Crystals of two elements: search for a set mean nearest-neighbour distance

This search looked for a crystal among 10 crystals of two elements whose mean nearest-neighbour distance came to 2.011 Å within 0.050 Å, calculating each candidate in turn with optB86b-vdW in VASP. For all candidates, the mean atomic mass had been known in advance:

| candidate | mean atomic mass (u) |
|---|---|
| Zr2Si (P-62m) | 70 |
| SiO2 (Fddd) | 20 |
| TlBr (CsCl type) | 142 |
| TaN (P-62m) | 97 |
| NbN (P6_3/mmc) | 53 |
| ZnO (wurtzite) | 41 |
| LiCl (wurtzite) | 21 |
| Ti3W5 (Im-3m) | 133 |
| YBi (rock salt) | 149 |
| Co2Ni (P4/nmm) | 59 |

Since earlier results for crystals of two elements had mostly paired a higher mean atomic mass with a larger mean nearest-neighbour distance, this relation was used to pick the next candidate. The first candidate was Ti3W5, with a mean nearest-neighbour distance of 2.734 Å. Since the value was above the target, the search moved to a lower mean atomic mass with Zr2Si, at 70 u, which gave 2.777 Å. Zr2Si did not follow the expected trend. Its result lay further from the target, showing that more than the mean atomic mass mattered, and the search continued from there. Since the value was above the target, the search moved to a lower mean atomic mass with SiO2, at 20 u, which gave 1.618 Å. A linear estimate from the last two results placed the target near a mean atomic mass of 37 u. The closest remaining candidate was ZnO, at 41 u, which gave 1.986 Å. With this result, the crystal that had been sought was found after four runs.